To find the biaxial strain in the (001) plane that gives CsCl (CsCl type) a minimum direct gap of 7.376 eV (within 0.007 eV), we ran a series of G0W0@PBE calculations in VASP 6.6.1. Keep in mind that the geometries come from an earlier relaxation with PBE. For this question, the choice is limited to 0, +0.5, +1 and +1.5 %, since those are the only settings at which runs are possible.

At 0 %, the result is 7.473 eV. Starting from an extreme setting, the first result was too high. Settings on that side are exhausted by definition, so we move inward to +0.5 %. The result there is 7.425 eV. Fitting a straight line to the last two runs gives about +1.01 %. The nearest available setting, +1 %, yields 7.379 eV. This is acceptably close to the target of 7.376 eV, so the search is complete.